For YNb6Sn6 (P6/mmm), I look for the share of Nb replaced by V at which the lattice parameter a comes to 5.545 Å, within 0.010 Å, using PET-OMAD-S in UPET. The available runs cover 0, 16.7, 66.7, 83.3 and 100 %, with nothing in between.

I start at 16.7 % and get 5.689 Å. The value lies above the target. To find the direction, I add a run at 83.3 %, which gives 5.490 Å. A straight line through the last two results points to about 65 %. I run 66.7 %, the closest setting available, and it gives 5.539 Å. That meets the target: at 66.7 % the value is 5.539 Å, after three runs in all.

I put all the runs described so far into the following table, in the order I made them.

\begin{tabular}{lr}
\hline
share replaced (\%) & a (Å) \\
\hline
16.7 & 5.689 \\
83.3 & 5.490 \\
66.7 & 5.539 \\
\hline
\end{tabular}